We looked for the biaxial strain in the (0001) plane at which the density of Zn2CdS3 (P3m1) comes to 4.255 g/cm³, allowing a tolerance of 0.010 g/cm³. Each run used PBE in VASP 6.6.1. Calculations are available only at the following settings: -2.4, -1.2, 0, +1.2 and +2.4 %.

The first run, at +2.4 %, gives 4.124 g/cm³. The value so far is too low. Since stretching a crystal usually lowers its density, the next setting to try is +1.2 %, which gives 4.190 g/cm³.

From the last two runs, a linear estimate places the target at about 0.0 %. At 0 %, the closest available setting, the result is 4.258 g/cm³. That is close enough to the target of 4.255 g/cm³, and the search ends.

All runs mentioned so far are collected in the following table, in the order they were carried out.

| strain (%) | density (g/cm³) |
|---|---|
| 2.4 | 4.124 |
| 1.2 | 4.190 |
| 0 | 4.258 |